For BaSrZr2O6 (Amm2) we set out to find the biaxial strain in the (001) plane at which its density reaches 5.564 g/cm³, within 0.010 g/cm³, by calculation with PBEsol in VASP 6.6.1. Our runs are restricted to 0, +1.2, +2.4 and +3.6 %, which means any answer must come from among these points.

The search opened with a run at +1.2 %, which gave 5.724 g/cm³. The value obtained so far was too high, and since stretching a crystal usually lowers its density, the search moved to +2.4 %, which gave 5.642 g/cm³. Drawing a straight line through the two most recent results puts the target near +3.5 %. We therefore chose +3.6 %, which is as close as the settings allow, and found 5.558 g/cm³. Since this is within the tolerance, the search was complete.